Which pressure gives Cu (fcc) a volume per atom of 11.092 Å³, to within 0.030 Å³? Runs with PBEsol in Quantum ESPRESSO 7.5 settle the question. You can run the calculation only at 0, 3, 6, 9 and 12 GPa.

A first calculation at 6 GPa gives 10.907 Å³.
The current value is too low. From physics we know that pressure lowers the volume per atom, so 3 GPa is the sensible next choice. It yields 11.083 Å³.
This lies within the tolerance, so the search stops.